To find the pressure that brings the mean nearest-neighbour distance of RbI (rock salt) to 3.558 Å, within a tolerance of 0.010 Å, a sequence of PBEsol calculations was run with Quantum ESPRESSO. In practice this question can only be addressed at 0, 1, 2 and 4 GPa, since these are the only settings at which runs are possible.

At 0 GPa, the initial calculation yields 3.646 Å. The result so far was too high, and since pressure usually brings the atoms closer together, the next run used 2 GPa, which gave 3.492 Å. A linear estimate based on the two latest runs gives roughly 1.1 GPa, and the calculation at the closest available setting, 1 GPa, returns 3.557 Å. As this result falls within the tolerance around the target of 3.558 Å, the search stopped at this point.